# Finding a wanted band gap among crystals that contain indium

Aim: among 11 crystals that contain indium, find one with a band gap of 0.675 eV, within 0.100 eV. Candidates are calculated one by one with MS2 in GPAW. Before these calculations, the crystal structures had been relaxed with PBE.

The table gives the known mean atomic mass for every candidate.

| candidate | structure | mean atomic mass (u) |
|---|---|---|
| GaInSbP | Pmm2 | 84 |
| GaInBiAs | Pmm2 | 117 |
| BaNaIn3P4 | P-43m | 70 |
| YSc2InN4 | P4mm | 44 |
| In2SbAs | Pmn2_1 | 107 |
| In5AsP4 | Imm2 | 77 |
| In4Pd | Ccce | 113 |
| In4B3P7 | Cm | 51 |
| In2Ge2O7 | Fd-3m | 44 |
| Sc2GaInO6 | P-6m2 | 37 |
| AlInO3 | R3c | 38 |

The choice is guided by earlier results for crystals that contain indium: a higher mean atomic mass has mostly come with a smaller band gap.

1. The first candidate, GaInBiAs, gives 0.000 eV.
2. The result is too low. Next comes GaInSbP, whose mean atomic mass is lower (84 u). It gives 0.000 eV.
3. To go up, the next choice is BaNaIn3P4, whose mean atomic mass of 70 u is lower. It gives 0.180 eV.
4. Since the result falls short of the target, the next candidate is chosen with a lower mean atomic mass. This is In4B3P7, with a mean atomic mass of 51 u, and its calculation yields 0.542 eV.
5. Since the result falls short of the target, the next candidate is chosen with a lower mean atomic mass. This is YSc2InN4, with a mean atomic mass of 44 u, and its calculation yields 0.745 eV.

This crystal fits the target, so the search stops here.